Locating the pressure at which TiCoCu2 (P4mm) attains a given mean nearest-neighbour distance

To establish the pressure that gives TiCoCu2 (P4mm) a mean nearest-neighbour distance of 2.4468 Å (tolerance 0.0010 Å), a series of PBEsol calculations was performed with VASP. Runs are available at 0, 1.5, 3, 4.5 and 6 GPa and at no other settings.

The first calculation, at 0 GPa, gave 2.4491 Å. The next setting, 1.5 GPa, was selected on physical grounds: the value so far was too high, and pressure usually brings the atoms closer together. This run gave 2.4429 Å. No setting met the tolerance. The target of 2.4468 Å lies between the results for 0 GPa and 1.5 GPa, which are neighbouring settings, but neither result is close enough. The nearer of the two is 0 GPa, with 2.4491 Å, and linear interpolation between them places the target at about 0.6 GPa.